This search looked for the share of Mo replaced by Ta that brought the lattice parameter a of MoN (WC type) to 2.921 Å, with a tolerance of 0.004 Å, using r2SCAN in GPAW 26.7.0. Only the settings 0, 33.3, 66.7 and 100 % were available for the runs.

A first calculation was made at 33.3 %. The result was 2.897 Å. The value was below the target. Since one run gave no direction, a second run followed at 0 %, giving 2.863 Å. From the last two runs, a linear estimate placed the target near 57 %. The nearest available setting, 66.7 %, gave 2.922 Å. The tolerance was met at this point, and the search ended.